### Biaxial strain in the (0001) plane as a means of setting the density of Li2TaNbO6 (R-3)

This entry records the search for the biaxial strain in the (0001) plane at which the density of Li2TaNbO6 (R-3) reaches 5.769 g/cm³, within 0.020 g/cm³. Each run is a PBE calculation performed in Quantum ESPRESSO. Calculations are available only at the following settings: -1.5, 0, +1.5 and +3 %.

The first run, at -1.5 %, gives 5.990 g/cm³. So far the result is too high. It is known that stretching a crystal usually lowers its density. The search therefore moves to +1.5 %, which yields 5.762 g/cm³. The result is within the tolerance, so no further run is needed. In total, two runs were made. An interpolation between the calculated points places the exact value of 5.769 g/cm³ at roughly +1.41 %.